# The biaxial strain in the (0001) plane at which ScGaCu2O4 (P312) reaches a desired minimum direct gap

At which biaxial strain in the (0001) plane does the minimum direct gap of ScGaCu2O4 (P312) reach 1.52 eV, within 0.01 eV? Calculations with PBEsol in Quantum ESPRESSO answer this. We can compute the crystal only at -1.5, 0, +1.5 and +3 %.

We start at 0 % and obtain 1.63 eV. We are above the target but cannot yet tell which way to move, so the next run uses +1.5 % and returns 1.58 eV. Fitting a straight line to the last two runs, we expect the target at about +3.3 %. The run at +3 %, the nearest setting, returns 1.52 eV. That is within the tolerance, so the search stops here.